The question was at which biaxial strain in its plane SnPHS3 (single layer) would have a film height of 5.257 Å, to within 0.007 Å. Calculations with PBEsol in VASP 6.6.1 were used to answer it. We were able to run the calculations at 0, +0.8, +1.6 and +2.4 % and at no other settings.

The first setting tried was 0 %, and the result was 5.323 Å. With the first result too high at the outermost setting, only one direction was left to search. I then ran +1.6 %, and it gave 5.197 Å. The last two runs, joined by a straight line, pointed to about +0.84 %. Since the nearest available setting was +0.8 %, the run was made there. It gave 5.261 Å. This was within the tolerance of the target, so the search ended.